Which of 13 crystals of space group Pm-3m comes to a volume per atom of 10.3 Å³, within 0.9 Å³, is found by calculating the candidates one after another with LDA in GPAW 26.7.0.

The following table shows the mean atomic mass of each candidate, a property available before the search begins.

```
candidate  mean atomic mass (u)
Ca3PbO                    68.69
Sc3InC                    52.34
Ba3SrTe4                 126.25
LuB6                      34.26
Mg3SiO                    23.40
Ta4P3C                   103.59
Sr3BiN                    97.17
Mg3CdO4                   31.17
Ba3BiN                   127.00
Ca3BiN                    68.64
Mn3GaN                    49.71
Mg3ZnO4                   25.29
Zr3HfCN3                  63.27
```

In earlier results for crystals of space group Pm-3m, the mean atomic mass and the volume per atom have mostly risen together, so that a higher mean atomic mass meant a larger volume per atom. The search follows this trend.

First in line is Sr3BiN, with a result of 26.8 Å³. Too high, so we move to a lower mean atomic mass. The choice is LuB6, whose mean atomic mass is 34.26 u, and its result is 9.3 Å³. To bring the value up toward the target, we take Mn3GaN, with a higher mean atomic mass of 49.71 u. Its result is 10.1 Å³. This result is within the tolerance, and so this crystal is the answer to the search.